## Selecting one of the crystals that contain oxygen by its electronic permittivity

An electronic permittivity of 2.249, within 0.200, is sought among 13 crystals that contain oxygen. Candidates are calculated one after another with r2SCAN in the unnamed code. The band gap of every candidate is known from earlier calculations. It is listed in the following table.

| candidate | structure | band gap (eV) |
|---|---|---|
| SnO2 | P4_2/nmc | 1.7 |
| YAuO2 | P6_3/mmc | 3.1 |
| KNaNb2O6 | R3m | 2.8 |
| TiO2 | Pbca | 2.7 |
| KSrCO3F | P-6m2 | 4.7 |
| ScGaO3 | Cm | 3.5 |
| ZrTiO4 | I4_1md | 2.7 |
| LaYAl2O6 | R32 | 5.1 |
| Mg3ZnSiSnO8 | R3m | 3.0 |
| GeO2 | Fd-3m | 3.8 |
| MgZn4O5 | C2/m | 2.1 |
| ZrTiPb2O6 | I4mm | 2.6 |
| Mg2TiO4 | spinel | 5.0 |

For crystals that contain oxygen, earlier results link a larger band gap with a lower electronic permittivity in most cases. The choice of the next candidate followed this rule. First, Mg3ZnSiSnO8 is tried. It gives an electronic permittivity of 3.397. This exceeds the target. GeO2 is chosen next, since its band gap of 3.8 eV is larger. The result is 2.240. This is the crystal that was looked for. No further crystals were checked.